Minimum direct gap of HfSe2 (CdI2 type) as a function of number of layers

At what number of layers is the minimum direct gap of HfSe2 (CdI2 type) equal to 2.25 eV, within 0.01 eV? GLLB-SC calculations in GPAW 26.7.0 give the answer. Atomic positions and cells were first relaxed with PBE+D3(BJ). The search is limited to 1, 2, 3 and 5 layers, as runs at other settings are not possible.

Starting at 5 layers gives 2.09 eV. Starting at the extreme setting left a value that is too low. Every remaining setting lies on one side. The next run uses 2 layers and gives 2.16 eV. The step helped but not enough. Going further, to 1 layer, gives 2.25 eV. This is within the tolerance of the target, so the search ends.